## Finding the right strain along [0001] under uniaxial stress for a chosen density in MoSiC2 (P3m1)

Calculations with LDA, run in GPAW, are used here to find the strain along [0001] under uniaxial stress that brings the density of MoSiC2 (P3m1) to 5.50 g/cm³ within 0.01 g/cm³. The search is confined to -1.5, 0, +1.5 and +3 %, as these are the only settings at which runs can be made.

At +3 %, the starting point, the result is 5.38 g/cm³. It is well established that stretching a crystal usually lowers its density. Given that the current value is too low, +1.5 % is the natural next choice, and it yields 5.42 g/cm³. Drawing a straight line through the last two results points to roughly -1.5 %. The closest setting on offer, -1.5 %, yields 5.50 g/cm³. That meets the target within the tolerance, so no further runs are needed.